# Searching crystals of four elements for the desired bulk modulus

The aim here is to find which of 13 crystals of four elements has a bulk modulus of 225.1 GPa within 7.0 GPa, calculating the bulk modulus with PBEsol in VASP for one candidate at a time.

The following table gathers the mean nearest-neighbour distance of the candidates, taken from earlier calculations.

| candidate | structure | mean nearest-neighbour distance (Å) |
|---|---|---|
| AlCu3Rh2O6 | C2/m | 1.874 |
| ZnAlGaSe4 | I-4 | 2.416 |
| GaIn2Sb2P | Imm2 | 2.625 |
| YScIn2N4 | P4mm | 2.260 |
| ZnCoRuGe | F-43m | 2.522 |
| Al4As2PN | Cm | 2.166 |
| AlGaBiSb | P3m1 | 2.690 |
| Al3In2As3P2 | R3m | 2.439 |
| Mg6SbPN2 | P4/mmm | 2.282 |
| MgHgPb2As4 | I-4 | 2.646 |
| Zn5TeSe2S2 | I-4m2 | 2.411 |
| BaSrNb2O6 | Fm-3m | 2.190 |
| TiSi2SnO8 | I-4m2 | 1.701 |

The choice of candidates was guided by a trend seen earlier for crystals of four elements: where the mean nearest-neighbour distance is larger, the bulk modulus is mostly lower. For AlGaBiSb, the first candidate, the calculated bulk modulus is 46.7 GPa. Since the result lies below the target, the next candidate has a smaller mean nearest-neighbour distance. It is AlCu3Rh2O6, at 1.874 Å, and it gives 183.6 GPa. Being too low, the result leads to TiSi2SnO8, a candidate with a smaller mean nearest-neighbour distance of 1.701 Å. Its calculation gives 221.4 GPa. This is the crystal that was sought, and the search ends here.